Which of 8 crystals of three elements has a volume per atom of 22.8 Å³, within 0.5 Å³? We calculate the volume per atom one candidate at a time with PET-MAD-S 1.6 in UPET 0.3.1.

The following table gives the known mean atomic mass for all candidates.

| candidate | mean atomic mass (u) |
|---|---|
| NaNbO3 (Pnma) | 33 |
| Sc3GaN4 (P4/mmm) | 33 |
| NiPtSi2 (P4mm) | 77 |
| Cd4H5F3 (P-43m) | 43 |
| Zn6SeS5 (P3m1) | 53 |
| Hf2TiN3 (P-3m1) | 74 |
| PbBrF (P4/nmm) | 102 |
| Zr2HfSe6 (Immm) | 93 |

Earlier results for crystals of three elements show that those with a higher mean atomic mass mostly have a larger volume per atom. This guides the choice of candidates.

We begin with Sc3GaN4, which gives 10.9 Å³.

Since the value is below the target, we turn to PbBrF, with a higher mean atomic mass of 102 u. It returns 22.5 Å³.

That meets the target of 22.8 Å³ within the tolerance. The search ends here, after two runs.